Among 11 crystals of four elements, the aim was to find one whose minimum direct gap is 3.8 eV, give or take 0.1 eV. Each candidate was calculated in turn with BLYP, using VASP 6.6.1. The structures had already been relaxed with r2SCAN before any of these calculations.

We already have the mean atomic mass for all of them, as listed here.

| candidate | mean atomic mass (u) |
|---|---|
| SnPb4Te3S2 (R-3m) | 139.4 |
| BaNa2SiTe4 (I-42m) | 90.2 |
| ScNbPb2O6 (Amm2) | 64.8 |
| LaYAl2O6 (R32) | 37.8 |
| Ba2LaNbO6 (C2/m) | 60.2 |
| BaNa2SiSe4 (I-42m) | 65.9 |
| HfZnAu2S4 (I-42m) | 95.8 |
| Al2In2As3P (Amm2) | 67.4 |
| LaScAl2O6 (R32) | 33.4 |
| LaAl2BiO6 (I-42m) | 49.8 |
| Tl6SiGeF14 (Cmmm) | 72.4 |

Among crystals of four elements, a higher mean atomic mass usually goes with a smaller minimum direct gap, at least in earlier results. That steered which candidates I picked. I started with LaAl2BiO6, which came out at 2.7 eV. Since the result is below the target, I picked LaScAl2O6, whose mean atomic mass is lower, at 33.4 u. It came out at 3.8 eV. This crystal fits the target, so no further candidates needed checking.